In this example, runs with PET-OMat-S in UPET are made at different settings of pressure until the volume per atom of TiWN2 (R-3m) lies within 0.01 Å³ of 9.87 Å³. Runs can be carried out at 0, 1.5, 3 and 6 GPa, and at no other setting.

A first calculation at 0 GPa gives 9.95 Å³. The current value is too high, and pressure lowers the volume per atom. Accordingly, 3 GPa is chosen next. It gives 9.85 Å³. Since the target falls between the values at 0 GPa and 3 GPa, the next run is at 1.5 GPa. It gives 9.90 Å³. The target of 9.87 Å³ falls between the results of two adjacent settings, 1.5 GPa and 3 GPa. Both miss the tolerance. The nearer result belongs to 3 GPa and is 9.85 Å³. On a straight line between the two results, the target is reached at about 2.4 GPa.

In order of execution, the runs described above are as follows.

```
pressure (GPa),volume per atom (Å³)
0,9.95
3,9.85
1.5,9.90
```